The task is to find the uniaxial strain along z at which Nb (bcc) has an energy above the undeformed crystal of 1.6 meV/atom. A deviation of 0.4 meV/atom is allowed. Each run uses r2SCAN in the unnamed code. The calculations can be done only at -3, -2.5, -2, -1.5, -1 and -0.5 %.

The first run is at -0.5 %. It gives 0.4 meV/atom.

The last result was too low. The next step follows from the fact that the energy rises as the crystal is deformed further. We therefore try -1 %. The run gives 1.4 meV/atom. This result matches 1.6 meV/atom within the tolerance. So the search is complete.